One of 10 crystals that contain magnesium is wanted with a bulk modulus of 170.95 GPa, within 6.00 GPa. Candidates are calculated one at a time with LDA, using VASP.

What earlier calculations tell us about the formation energy of the candidates is summarised in this table.

| candidate | structure | formation energy (eV/atom) |
|---|---|---|
| Mg2CdO3 | P-3m1 | -2.468 |
| Mg2ZnO3 | P-3m1 | -2.630 |
| Mg4HgO5 | Immm | -2.494 |
| Na2MgZn | P6_3/mmc | 0.095 |
| MgZrTlIr | F-43m | -0.341 |
| Mg5SeS4 | I4/mmm | -1.532 |
| Mg8SiGe3 | Pm-3m | -0.279 |
| MgTe | zinc blende | -0.840 |
| Mg2AsI | P3m1 | -0.710 |
| Mg2SiGeN4 | Pc | -1.210 |

In earlier calculations on crystals that contain magnesium, a higher formation energy has mostly been accompanied by a lower bulk modulus, which gives the search a sensible direction.

The search starts with Mg2ZnO3, which gives 186.27 GPa.

The value lies above the target. A higher formation energy is needed, and Mg2CdO3, with -2.468 eV/atom, gives 167.66 GPa.

That is within the tolerance, so this crystal is the one the search was looking for, found after two runs.